The question was which of 12 crystals that contain sulfur has a maximum zone-centre phonon frequency without LO shift of 171.7 cm⁻¹, within 10.0 cm⁻¹. The maximum zone-centre phonon frequency without LO shift had to be calculated with SevenNet-l3i5 in SevenNet for one candidate at a time.

As a starting point, here are the mean nearest-neighbour distances of the candidates from earlier calculations.

```
candidate  structure  mean nearest-neighbour distance (Å)
Pb2SeS          Pmmn                                3.020
Li4TiS3O      Cmc2_1                                2.094
AlInS3           R32                                2.477
RuPbSO3         Amm2                                2.073
Pb4SeS3         C2/m                                3.014
VTl2CS         P-6m2                                2.411
Fe3Se2S        P-3m1                                2.367
CuInS2      P6_3/mmc                                2.269
YGeSbS4        I-4m2                                2.709
BaZrAl2S6      I-42m                                2.517
TiAgS2           R3m                                2.535
Li2NbVS6         R-3                                2.385
```

The search was guided by a trend seen in earlier results for crystals that contain sulfur, namely that a larger mean nearest-neighbour distance mostly comes with a lower maximum zone-centre phonon frequency without LO shift.

The first calculation, for VTl2CS, gave 491.4 cm⁻¹.

As the value was too high, I moved to Pb2SeS, whose mean nearest-neighbour distance of 3.020 Å is larger. It gave 170.5 cm⁻¹.

This is the crystal I was looking for, so the search ends here.